We determine the biaxial strain in the (0001) plane for which the mean nearest-neighbour distance of ZnO (wurtzite) equals 1.9602 Å within 0.0007 Å, and we do so by running PBEsol calculations in VASP 6.6.1. We can only run the calculations at -2.25, -1.5, -0.75 and 0 %.

The search starts at 0 %, where the result is 1.9733 Å. The current value is too high, and stretching a crystal usually moves its atoms apart. The next setting is therefore −0.75 %. It returns 1.9686 Å. Drawing a straight line through the last two results, we place the target at about −2.09 %. At −2.25 %, the nearest setting we can use, the result is 1.9599 Å. Since the value is within the tolerance, the search ends.